Tuning the density of SrSiO3 (cubic perovskite) by biaxial strain in the (001) plane

For SrSiO3 (cubic perovskite), the question was at which biaxial strain in the (001) plane its density would equal 5.67 g/cm³, to within 0.01 g/cm³. Runs with HSE06 in VASP were made to answer it. Runs could be performed only at -1.5, -1, -0.5 and 0 %.

A first run was made at 0 % and gave 5.58 g/cm³.

The value so far was too low. Since stretching a crystal usually lowers its density, the next run used -1 %, which gave 5.64 g/cm³.

A linear estimate from the last two runs put the target at about -1.50 %, so the next run was made at the nearest available setting, -1.5 %. It gave 5.67 g/cm³.

Since this fell within the tolerance, the search stopped after three runs.